### Which pressure gives HfPdWSi (Pmmm) the wanted maximum zone-centre phonon frequency without LO shift

Search log for HfPdWSi (Pmmm): which pressure gives a maximum zone-centre phonon frequency without LO shift of 281.60 cm⁻¹, with a tolerance of 2.00 cm⁻¹? Each point is a PBE calculation in the unnamed code. Runs can be done at 0, 2.5, 5 and 10 GPa only.

First run at 2.5 GPa: 274.55 cm⁻¹. This falls short of the target, but a single result does not fix the direction, so the second calculation is placed at 5 GPa. It comes out at 282.75 cm⁻¹. Close enough to 281.60 cm⁻¹. Done after two runs.